# Search over share of Ag replaced by Ni for a target density of AlAg (R-3m)

The question here is at which share of Ag replaced by Ni the density of AlAg (R-3m) comes within 0.050 g/cm³ of 6.605 g/cm³. I answered it with PBE calculations in the unnamed plane-wave code. My runs can be set up at 0, 25, 50, 75 and 100 % and nowhere else.

I started at 100 %, which gives 5.646 g/cm³.
The first run was at an extreme setting and gave a value that was too low. Only settings on one side of it remain, so I continued with 75 %, which gives 5.977 g/cm³.
The linear estimate from the last two runs is about 28 %. I used 25 %, the nearest setting available, and it gives 6.472 g/cm³.
Taking the last two runs and joining them by a straight line gives about 12 % for the target. Running 0 %, the closest available, gives 6.603 g/cm³.
That result lies close enough to the target of 6.605 g/cm³, and the search stops after four runs.

The table below records every run, in the order in which I performed them.

```
share replaced (%)  density (g/cm³)
100                           5.646
75                            5.977
25                            6.472
0                             6.603
```